Picking a crystal by its density from crystals that contain germanium

Among 13 crystals that contain germanium, which reaches a density of 4.6 g/cm³ to within 0.1 g/cm³? VASP 6.6.1 calculations with rev-vdW-DF2, one candidate at a time, will tell.

The mean atomic mass of each candidate is already known:

| candidate | structure | mean atomic mass (u) |
|---|---|---|
| Si3GeC2 | Imm2 | 30 |
| Sc2GeTe4 | R-3m | 96 |
| Ge5Sn3Se4S4 | Pm | 73 |
| MnGe2Te4 | R3m | 102 |
| InGe2SbS5 | R3m | 60 |
| GeSnSe2S2 | Pm | 69 |
| BaGeBr4 | P4/nmm | 88 |
| Ge2BiSb3S8 | R3m | 70 |
| Y2Ge2Te5 | P-3m1 | 107 |
| MnGeO2 | P4mm | 40 |
| SiGe2 | I4/mmm | 58 |
| Si4Ge2SnC3 | R3m | 41 |
| YGeSb3Te7 | P3m1 | 118 |

The mean atomic mass serves as a guide here, since earlier results for crystals that contain germanium show that a higher mean atomic mass mostly comes with a higher density.

The first candidate is Sc2GeTe4, with a density of 5.3 g/cm³.

Above the target. Next is GeSnSe2S2, whose mean atomic mass is lower at 69 u, with a result of 5.0 g/cm³.

From the last two results, a linear estimate puts the target near a mean atomic mass of 33 u. The next candidate is therefore Si3GeC2, with 30 u. It gives 3.8 g/cm³.

A straight line through the last two results gives a target mean atomic mass of about 56 u. SiGe2, at 58 u, is the closest one left and yields 5.2 g/cm³.

Linear estimate: mean atomic mass ≈ 46 u. Closest remaining candidate: Si4Ge2SnC3, at 41 u. Result: 4.6 g/cm³.

This crystal matches the target value 4.6 g/cm³, so the search stops after five runs.